Screening crystals of space group I-42m for a given maximum zone-centre phonon frequency without LO shift

Using UPET with PET-MAD-S 1.6, the maximum zone-centre phonon frequency without LO shift is calculated for candidates from 14 crystals of space group I-42m, one at a time, until one reaches 202.4 cm⁻¹ within 20.0 cm⁻¹. For each candidate, the mean atomic mass is available in advance, as follows.

```
candidate   mean atomic mass (u)
AlGaIn2Se4                 80.28
GaIn3S4                    67.80
TiZnCu2S4                  46.07
Be2InCuS4                  40.58
ZnAu2SiS4                  76.96
CdAu2SnTe4                141.93
BeAg2SnS4                  58.96
ZnAu2SnS4                  88.28
Au3AsSe4                  122.71
Cu2HgPbTe4                130.66
ZnAu2GeS4                  82.52
ScZn2CuS4                  45.94
Na2CdSiS4                  39.34
TaCu3S4                    62.48
```

Previous results show a tendency, within crystals of space group I-42m, for a higher mean atomic mass to go with a lower maximum zone-centre phonon frequency without LO shift. This informs the order in which candidates are examined.

1. The search starts with Be2InCuS4, which gives 562.4 cm⁻¹.
2. Since the result is above the target, Cu2HgPbTe4 is chosen next for its higher mean atomic mass of 130.66 u. Its result is 168.8 cm⁻¹.
3. Drawing a straight line through the two latest results gives a mean atomic mass of about 122.97 u. Au3AsSe4, with 122.71 u, is the nearest of those remaining and gives 194.3 cm⁻¹.

This meets the target of 202.4 cm⁻¹ to within tolerance, and the search among the crystals ends.